## Searching crystals of space group I4/mmm for a target Debye temperature

Which of these 11 crystals of space group I4/mmm has a Debye temperature of 167.7 K, within 20.0 K? The Debye temperature is calculated for one candidate at a time with PET-OMat-S in UPET 0.3.1.

Earlier calculations give the volume per atom for each candidate:

| candidate | volume per atom (Å³) |
|---|---|
| Nb2VCN2 | 10.6 |
| Zn4NiCu3 | 12.7 |
| Hf2Nb2CrN5 | 11.0 |
| Hf5TiCr2N8 | 10.9 |
| AlCuPt2 | 14.1 |
| Li2In5Ag | 22.1 |
| Zr2Ta3N5 | 11.3 |
| Co2NiPt | 12.2 |
| Cr2Ga | 12.6 |
| VAg8 | 17.7 |
| Ti2VN3 | 9.4 |

Earlier results for crystals of space group I4/mmm show that those with a larger volume per atom mostly have a lower Debye temperature. We use this to choose the next candidate.

The first candidate is VAg8. Its Debye temperature comes out at 199.1 K. That is above the target. A crystal with a larger volume per atom should help, so Li2In5Ag (22.1 Å³) is next, giving 177.4 K. This is the crystal we were looking for, so the search stops here.